The task is to find the pressure that gives InAlN2 (P-6m2) a mean nearest-neighbour distance of 2.015 Å, to within 0.002 Å. The mean nearest-neighbour distance is calculated with PET-MAD-S 1.6 in UPET. Runs are possible at 0, 4, 8 and 16 GPa and at no other setting.

We begin at 0 GPa. The result is 2.061 Å. At this stage the value is too high. Because pressure usually brings the atoms closer together, the search moves to 4 GPa. The result is 2.048 Å. The last two runs define a straight line. It meets the target at roughly 14.2 GPa, so the next run is at 16 GPa. The value is 2.015 Å. This value is close enough to the target of 2.015 Å. No further run is needed.